Which of 12 crystals that contain iodine has a volume per atom of 28.175 Å³, within 0.600 Å³? We calculated the volume per atom with PBE+D3 in GPAW, one candidate at a time. The candidates and their previously known mean atomic mass are as follows.

| candidate | structure | mean atomic mass (u) |
|---|---|---|
| AuTe2I | Pmma | 145 |
| MgZnAsI | P3m1 | 73 |
| MgZnPI | P3m1 | 62 |
| CsPbI3 | cubic perovskite | 144 |
| AuI | P4_2/ncm | 162 |
| SbI3 | R-3 | 126 |
| CdHgI4 | P-4m2 | 137 |
| Ca2PI | R-3m | 60 |
| Na3I2Cl | P-3m1 | 60 |
| AsI3 | R-3 | 114 |
| MgI2 | R-3m | 93 |
| BiI3 | R-3 | 147 |

Earlier results establish a tendency within crystals that contain iodine: those with a higher mean atomic mass mostly have a larger volume per atom. The candidates were chosen with this in mind.

The first candidate, MgZnAsI, gives a volume per atom of 29.630 Å³. As the result exceeds the target, we turned to a crystal with a lower mean atomic mass, namely MgZnPI (62 u), which yields 27.988 Å³. This agrees with the target of 28.175 Å³ within the tolerance, so this crystal is the one sought, identified after two runs.